For Ca2TaBiO6 (I4/m), the goal is a volume per atom of 14.44 Å³ within 0.06 Å³, and MACE-MPA-0 calculations in MACE are used to find the pressure that achieves it. Because the runs could be performed only at 0, 2.5, 5 and 10 GPa, the search for the wanted value is restricted to these settings.

The first run, at 0 GPa, gives 14.56 Å³. The value so far was too high. Because pressure lowers the volume per atom, the next run used 2.5 GPa, which gave 14.28 Å³. The search ended without a match. The target of 14.44 Å³ lies between the results for 0 GPa and 2.5 GPa, which are adjacent among the available settings, yet both miss it by more than the tolerance. The nearest result is 14.56 Å³, for 0 GPa, and linear interpolation places the target at about 1.1 GPa.